The question here: at what biaxial strain in the (010) plane does the band gap of SiGe5N8 (Pm) reach 2.80 eV, within 0.02 eV? We answer it with PBEsol calculations in GPAW 26.7.0. Calculations can be done at -3, -2, -1 and 0 % and at no other settings.

At 0 %, the first result is 2.55 eV. We started at the edge of the range and landed too low. From here the search can only go one way, so we try -2 %. This gives 2.81 eV.

This lands close enough to 2.80 eV, and we stop. If we interpolate between the runs, the value hits 2.80 eV exactly at roughly -1.92 %.